### Selecting from crystals of space group R-3m by density

We seek a crystal among 15 crystals of space group R-3m with a density of 12.530 g/cm³, within 0.600 g/cm³. The density is computed for one candidate at a time. The calculations use PBEsol in SIESTA. Below, each candidate appears with its known mean atomic mass.

| candidate | mean atomic mass (u) |
|---|---|
| TaWN | 126.3 |
| FePd3 | 93.8 |
| GaInTe2 | 109.9 |
| Y3Sc2N5 | 42.7 |
| NiO | 37.3 |
| NiCu | 61.1 |
| Na2HCl | 20.6 |
| CsBiF4 | 69.6 |
| Pb5Se3S2 | 133.7 |
| HfTiS4 | 59.1 |
| Li4MgP2 | 16.3 |
| Pd | 106.4 |
| PdPt4 | 177.3 |
| Hf2GaC | 109.7 |
| ZrHfN2 | 74.4 |

For crystals of space group R-3m, mean atomic masses and densities mostly rise together in earlier results. So a higher mean atomic mass points to a higher density. The choice follows this rule. The first candidate is TaWN. Its density comes out as 16.671 g/cm³. This is too high. So a crystal with a lower mean atomic mass comes next. That is ZrHfN2, with a mean atomic mass of 74.4 u. It gives 10.609 g/cm³. Draw a straight line through the last two points. It meets the target near a mean atomic mass of 90.8 u. FePd3 is closest, at 93.8 u, and yields 11.172 g/cm³. The value is too low. We choose Pd, whose mean atomic mass is higher, at 106.4 u. It returns 12.190 g/cm³. This crystal fits. The search is complete after four runs.